# Searching crystals that contain barium for a target formation energy

Task: among 10 crystals that contain barium, find one with a formation energy of −0.75 eV/atom, within 0.06 eV/atom. I compute one candidate at a time, using PBE in Quantum ESPRESSO. Known volumes per atom of the candidates, from earlier calculations:

```
candidate   structure  volume per atom (Å³)
BaSrSeO        P4/mmm                27.681
Ba2HgGeO5        Pmm2                17.740
BaCaTi2O6        Imm2                12.726
BaCdF4         P4/mmm                16.974
Ba2CrSi2O8       P4bm                14.965
BaSrSnPbO6       P3m1                19.246
BaSrTi2O6       Fm-3m                12.654
Ba3Ti2TaO9     P4/mmm                13.495
Ba3SiS          Pm-3m                42.186
Ba3ZrHf2O9       Cmmm                14.994
```

My choice follows earlier results for crystals that contain barium, in which the formation energy is mostly higher where the volume per atom is larger.

BaCdF4 comes first. It gives −2.96 eV/atom.

Too low a result was obtained, and the next candidate, Ba3SiS, was picked for its larger volume per atom of 42.186 Å³. Its result is −0.71 eV/atom.

This is the crystal I was looking for.